**BaPtP (P2_13): finding the strain along [111] under uniaxial stress that gives the wanted transverse strain**

For BaPtP (P2_13), which strain along [111] under uniaxial stress gives a transverse strain of −0.971 %? A result within 0.100 % counts. We find out with PET-OMAD-S in UPET. Keep the available settings in mind. They are -3, -1.5, +1.5 and +3 %, and nothing in between.

Our first setting is −1.5 %. It gives 0.486 %.

The last value was too high. Since a crystal that is stretched in one direction usually shrinks across it, the right move is toward +1.5 %. The result there is −0.447 %.

Draw a straight line through the last two results. It hits the target near +3.2 %. We run at +3 %, the closest setting we have, and get −0.945 %.

Target met: +3 % gives −0.945 %. In total we made three runs.